Here we search for the strain along [110] under uniaxial stress that gives MgO (rock salt) a band gap of 4.24 eV, to within 0.02 eV. The calculations are done with PBEsol, using VASP 6.6.1. We cannot choose any setting we like here. The only ones we can run are 0, +1.2, +2.4 and +3.6 %.

The first run, at 0 %, gives 4.65 eV.
With +2.4 %, the next run gives 4.39 eV. We chose this setting because the first run, made at one end of the range, gave a value that was too high, which leaves only the settings on one side.
A straight line through the last two runs reaches the target at about +3.8 %. The nearest setting available is +3.6 %, and it gives 4.25 eV.
We have reached 4.24 eV within the tolerance, and the search ends here.